The Debye temperature across crystals that contain lithium and the choice of a candidate

Which of 15 crystals that contain lithium has a Debye temperature of 392 K, to within 20 K? To answer this, the Debye temperature is calculated candidate by candidate with PBEsol, using Quantum ESPRESSO. The starting point is the mean nearest-neighbour distance of the candidates, taken from earlier calculations and given in the following table.

| candidate | structure | mean nearest-neighbour distance (Å) |
|---|---|---|
| Li8Te3S | Pm-3m | 2.6154 |
| LiYS2 | R-3m | 2.6927 |
| CsLiO | Cmcm | 2.1289 |
| Cs3LiF4 | Pm-3m | 2.8785 |
| Li2MoO4 | spinel | 1.8739 |
| NaLiCo2O4 | R-3m | 1.9886 |
| NaLi3H4 | Pm-3m | 2.1260 |
| LiGaPb2O6 | P-31m | 2.0564 |
| LiAlGe | half-Heusler | 2.5770 |
| LiAlGeO4 | I-4 | 1.8037 |
| LiInC | half-Heusler | 2.3194 |
| LiCdN | half-Heusler | 2.2984 |
| NaLiN2O6 | R-3 | 1.4593 |
| NaLi2Sb | Heusler | 2.9296 |
| NaLiTe | P4/nmm | 2.8989 |

The choice of candidate follows a trend seen in earlier results for crystals that contain lithium: where the mean nearest-neighbour distance is larger, the Debye temperature is mostly lower.

The calculation for NaLi3H4, the first candidate, yields 872 K. This is too high, so the next candidate should have a larger mean nearest-neighbour distance. We choose NaLiTe, whose mean nearest-neighbour distance is 2.8989 Å, and obtain 233 K. By a straight line through the last two results, the target lies near a mean nearest-neighbour distance of 2.7066 Å. LiYS2 comes closest among the rest (2.6927 Å) and gives 380 K. This lies within the tolerance around the target of 392 K, so this crystal is the one sought, found after three runs.